Objective: a band gap of 1.35 eV ± 0.01 eV for MoSe2 (single layer), reached by adjusting the strain along the line at right angles to a shortest lattice vector under uniaxial stress. Method: PW91, run in FLEUR. Relaxation of the structures had been done separately with PBE. No settings other than -1.2, 0, +1.2 and +2.4 % can be run.

The first run, at 0 %, gives 1.44 eV. Above target. A run at +2.4 % is added to determine the direction and returns 1.36 eV. That meets the target of 1.35 eV within the set tolerance, so no further runs are needed.